At which biaxial strain in the (0001) plane does the volume per atom of Sc3In2N5 (R-3m) reach 11.53 Å³? We allow a tolerance of 0.04 Å³ and find the answer with PBEsol calculations in VASP 6.6.1. We cannot choose any setting we like here. The only ones we can run are -2.4, -1.2, 0, +1.2 and +2.4 %.

The first run, at −2.4 %, gives 11.34 Å³. At this point the result is too low. Here a basic fact helps us: stretching a crystal usually gives it more volume. Following it, we choose −1.2 % for the next run and obtain 11.54 Å³.

We have reached 11.53 Å³ within the tolerance, and the search ends here. To hit 11.53 Å³ exactly, we would need a setting of about −1.26 %, as an interpolation between the runs shows.